Search over pressure for a target mean nearest-neighbour distance of ZrTiN2 (P4/mmm)

Target: a mean nearest-neighbour distance of 2.2037 Å (within 0.0010 Å) for ZrTiN2 (P4/mmm). The pressure is varied and each setting is calculated with PBE in SIESTA. The entries for this crystal cover 0, 2, 4 and 8 GPa and no other settings.

Starting at 0 GPa, the run gives 2.2234 Å. The current result is too high, and pressure usually brings the atoms closer together. The search therefore moves to 2 GPa. This gives 2.2180 Å.

The last two results, joined by a straight line, point to about 7.3 GPa. At 8 GPa, the nearest setting, the result is 2.2030 Å. The result meets the target of 2.2037 Å within the tolerance. The search is complete.